Finding the shear strain ε_xy for a target energy above the undeformed crystal in SnTe (rock salt)

For SnTe (rock salt), the shear strain ε_xy is varied until the energy above the undeformed crystal reaches 0.8 meV/atom, within 0.1 meV/atom. Each value comes from PBE in the unnamed plane-wave code. Settings available for runs: +0.29, +0.57, +0.86, +1.14, +1.43, +1.71 and +2 %. Intermediate values are not covered.

Starting at +2 %, the result is 2.7 meV/atom. The value so far is too high. Since the energy rises as the crystal is deformed further, the next setting is +1.43 %, which gives 1.4 meV/atom.

The change was in the right direction but too small. A run at +0.86 % yields 0.5 meV/atom. With the target between +0.86 % and +1.43 %, +1.14 % is the next setting. The result is 0.9 meV/atom. The result lies within the tolerance, and the search ends after four runs.